Calculations with LDA, carried out in Quantum ESPRESSO, were used to determine the pressure at which the band gap of PI3 (R-3) equals 1.31 eV within 0.03 eV. Structural relaxation was carried out separately, with r2SCAN+D3(BJ), before the properties were computed. The search is restricted to the computed settings, namely 0, 2, 4 and 8 GPa.

The run at 0 GPa, the first of the series, gives 1.86 eV. A value that is too high at the outermost setting leaves only one direction open. This was the outcome of the first run, and the search continued with 4 GPa, which gave 1.60 eV.

A linear estimate from the last two results places the target near 8.5 GPa. The closest setting, 8 GPa, gives 1.31 eV. This value lies within the tolerance of the target, and the search stops after three runs.